Using the unnamed code and PBE, we look for the pressure at which the calculated density of InAs (zinc blende) equals 5.18 g/cm³, allowing a deviation of 0.04 g/cm³. The set of possible settings is fixed: runs can be made at -2, -1, 0, 1.8, 4.2, 9, 18, 30, 45 and 60 GPa, but not at any other value.

Our first run is at 4.2 GPa, and it comes out at 5.72 g/cm³.

Our current result is too high, and we know that pressure raises the density. This tells us which side of the range to search, and the next run, with 1.8 GPa, gives 5.51 g/cm³.

A linear estimate from the last two runs puts the target at roughly -2.0 GPa. The nearest setting available is -2 GPa, which gives 5.08 g/cm³.

The linear estimate based on the last two runs is about -1.1 GPa. Since -1 GPa is the nearest setting we have, we run there and find 5.21 g/cm³.

This lies within the tolerance of the target, so the search ends here.